We look for a crystal with a maximum atomic spin moment of 3.0 μB within 0.2 μB among 12 crystals of space group Cmmm. Each candidate gets its own PBEsol calculation in VASP. Earlier calculations supply the mean nearest-neighbour distance for all candidates. We list them in the table below.

| candidate | mean nearest-neighbour distance (Å) |
|---|---|
| HfTi2TaO8 | 1.99 |
| FeNi2Pt | 2.56 |
| VPF | 2.12 |
| BaCo3O4 | 1.96 |
| Co2Ni5Pt | 2.46 |
| AlFe2Sb3O9 | 1.97 |
| CrPbO4 | 1.95 |
| V3PbO8 | 1.92 |
| LaGdRu4Si4 | 2.53 |
| Ba3EuSi8 | 2.68 |
| Co2NiRh | 2.52 |
| MnNi5 | 2.45 |

To choose candidates, we use a trend from earlier results: among crystals of space group Cmmm, a larger mean nearest-neighbour distance mostly comes with a larger maximum atomic spin moment. BaCo3O4 comes first. Its maximum atomic spin moment is 1.4 μB. The value lies below the target, so the next candidate has a larger mean nearest-neighbour distance: VPF at 2.12 Å, giving 2.0 μB. A straight line through the last two results places the target at a mean nearest-neighbour distance of about 2.39 Å. Among the remaining candidates, MnNi5 comes nearest, with 2.45 Å, and gives 3.1 μB. This meets the target 3.0 μB, so this crystal is the one we look for. The search ends after three runs.